Screening crystals of space group Cmc2_1 by band gap

We search 9 crystals of space group Cmc2_1 for one with a band gap of 0.678 eV, within 0.020 eV, and calculate the band gap with rev-vdW-DF2 in Quantum ESPRESSO for one candidate at a time.

Earlier calculations give the formation energy for each candidate, as the table lists.

| candidate | formation energy (eV/atom) |
|---|---|
| GeSn3Se4 | −0.4149 |
| SiTe | 0.0268 |
| Ge4TeSe3 | −0.1938 |
| Sn2SbS2I3 | −0.6010 |
| Sn2SbS2Br3 | −0.7076 |
| AsS | 0.0235 |
| SnTe | −0.2805 |
| Ge4Se3S | −0.2868 |
| Sn2SbS2Cl3 | −0.7693 |

For crystals of space group Cmc2_1, earlier results show that the band gap mostly falls as the formation energy rises, with a higher formation energy giving a smaller band gap. This steers the search.

The search begins with GeSn3Se4. Its band gap is 0.629 eV.

The result is too low, so we move to a crystal with a lower formation energy: Sn2SbS2I3, with −0.6010 eV/atom. It gives 0.679 eV.

This crystal meets the criterion, and the search closes.